TaMoSe2S2 (P3m1): locating the biaxial strain in the (0001) plane that yields a chosen mean nearest-neighbour distance

This entry records a search for the biaxial strain in the (0001) plane at which TaMoSe2S2 (P3m1) has a mean nearest-neighbour distance of 2.4895 Å, to within 0.0020 Å. All runs use rev-vdW-DF2 in CP2K 2026.2. Only the settings -1.5, 0, +1.5 and +3 % were available for the calculations.

At 0 %, the result was 2.5021 Å. Given that stretching a crystal usually moves its atoms apart, a value that is too high indicates on which side the next setting should lie. Accordingly, -1.5 % was chosen and gave 2.4909 Å. The target is thus met within the tolerance, and the search concludes.